### Picking a candidate from crystals that contain potassium with a given volume per atom

The question is which of 13 crystals that contain potassium has a volume per atom of 18.5 Å³, within 0.6 Å³. The volume per atom is calculated with PBE in VASP, one candidate at a time. Here are the candidates with their mean atomic mass, which is known beforehand.

| candidate | structure | mean atomic mass (u) |
|---|---|---|
| KNaP2O6 | R3 | 22.0 |
| K2Zn3P2Br2 | Ima2 | 55.1 |
| K3NaH4 | Pmmm | 18.0 |
| KAg3 | Cu3Au type | 90.7 |
| K2ReBr3Cl3 | R3m | 67.8 |
| KNaSe | Pnma | 47.0 |
| KScTeS | R3m | 60.9 |
| Rb2KGaF6 | Fm-3m | 39.4 |
| K2SnBr6 | Fm-3m | 75.1 |
| CsKLaAgCl6 | F-43m | 63.1 |
| KO3 | I4/mcm | 21.8 |
| CsRbKScH6 | F-43m | 30.8 |
| KMoO4 | I4_1/a | 33.2 |

What helps in picking candidates is that, for crystals that contain potassium, earlier results mostly pair a higher mean atomic mass with a larger volume per atom.

The first candidate is K2Zn3P2Br2, and its volume per atom comes out at 28.7 Å³. The result is above the target, so I moved to a crystal with a lower mean atomic mass, namely KNaP2O6 (22.0 u). That gives 11.5 Å³. A straight line through the last two results puts the target at a mean atomic mass of about 35.5 u. Of the remaining candidates, KMoO4 comes nearest (33.2 u), and it gives 17.3 Å³. A linear estimate from the last two results suggests a mean atomic mass of about 35.5 u. Among those left, Rb2KGaF6 is closest with 39.4 u. Its result is 18.1 Å³. So this crystal is the one, found after four runs.